# Search over biaxial strain in the (001) plane for a target density of Si3GeO8 (C2)

For Si3GeO8 (C2), the biaxial strain in the (001) plane is varied until the density comes to 2.46 g/cm³, within 0.02 g/cm³. The calculations use rigid-ion Morse in LAMMPS. The available settings are 0, +1.5, +3 and +4.5 %, and runs at any other setting are not possible.

A first calculation at 0 % yields 2.72 g/cm³. Stretching a crystal usually lowers its density. With the value too high, +1.5 % is the next setting, and it yields 2.60 g/cm³. From the last two runs, a linear estimate gives roughly +3.2 %. The closest setting that can be used is +3 %. It yields 2.47 g/cm³. That meets the target of 2.46 g/cm³. Search complete.